# Share of Se replaced by S and the volume per atom of Pb2TeSe (Pmmm)

At which share of Se replaced by S does Pb2TeSe (Pmmm) reach a volume per atom of 30.341 Å³, to within 0.070 Å³? This is settled by HISS calculations run in the unnamed plane-wave code. Only 0, 33.3, 66.7 and 100 % are available as settings for the runs.

Run 1, at 0 %, comes out at 31.701 Å³.

With the starting run at the edge of the range and its value too high, all remaining candidates lie on one side. Result for 66.7 %: 30.813 Å³.

Not far enough yet. Continuing to 100 % yields 30.313 Å³.

That is within tolerance, so the search stops here.

The table below collects every run so far, in order of execution.

```
share replaced (%)  volume per atom (Å³)
0                                 31.701
66.7                              30.813
100                               30.313
```